# Pressure and the density of LiZnSb (P6_3mc)

We seek the pressure that brings the density of LiZnSb (P6_3mc) to 5.58 g/cm³, within 0.03 g/cm³, using r2SCAN calculations in VASP. Runs can be made only at 0, 1.5, 3 and 6 GPa.

First result, at 6 GPa, is 5.84 g/cm³. It is known that pressure raises the density. With the value too high, the search moves to 1.5 GPa, which gives 5.47 g/cm³.

Estimate (straight line, last two runs): 2.8 GPa. Available setting closest to it: 3 GPa, with 5.59 g/cm³. The target is 5.58 g/cm³, and this result is within the tolerance. Total: three runs.